The aim here is to find which of 14 films that contain sulfur has an ionisation energy of 4.934 eV within 0.050 eV, calculating the ionisation energy with PBEsol in VASP for one candidate at a time. Previous calculations supply the mean nearest-neighbour distance for all candidates, listed in the table that follows.

| candidate | crystal structure | film | mean nearest-neighbour distance (Å) |
|---|---|---|---|
| RbGdS2(11-20) | R-3m | 4.1 Å | 2.769 |
| La2SO6(001) | C2/c | 4.0 Å | 1.806 |
| ZnHgSeS(11-20) | R3m | 8.1 Å | 2.365 |
| Li2ScBiS4(010) | C2/m | 3.8 Å | 2.401 |
| Sb4Te3S3(010) | Cm | 4.1 Å | 2.546 |
| ZnAlPS(11-20) | R3m | 17.2 Å | 2.304 |
| LaYS3(11-20) | P3m1 | 4.5 Å | 2.624 |
| Cd2HgTeS2(11-20) | P3m1 | 8.6 Å | 2.530 |
| MgHg4S5(100) | I-4m2 | 6.2 Å | 2.470 |
| CsCSN(100) | Pnma | 11.9 Å | 1.780 |
| KCuS2(100) | Cmcm | 8.1 Å | 2.399 |
| ZnS(11-20) | R3m | 5.7 Å | 2.263 |
| In2TeS(100) | Pmn2_1 | 6.3 Å | 2.601 |
| AlGaS3(100) | C2/m | 22.7 Å | 2.286 |

For films that contain sulfur, previous results indicate that the ionisation energy is mostly lower when the mean nearest-neighbour distance is larger, and the search made use of this. The first candidate is CsCSN(100), whose ionisation energy comes out as 5.592 eV. Since the result lies above the target, the next candidate has a larger mean nearest-neighbour distance. It is ZnS(11-20), at 2.263 Å, and it gives 6.121 eV. The result for ZnS(11-20) moved away from the target, against the rule of thumb, so the mean nearest-neighbour distance is evidently not all that counts. The search goes on. To bring the value down, the search moves to a larger mean nearest-neighbour distance and takes RbGdS2(11-20) (2.769 Å), which gives 4.966 eV. After three runs, RbGdS2(11-20) is found to meet the target of 4.934 eV, with 4.966 eV.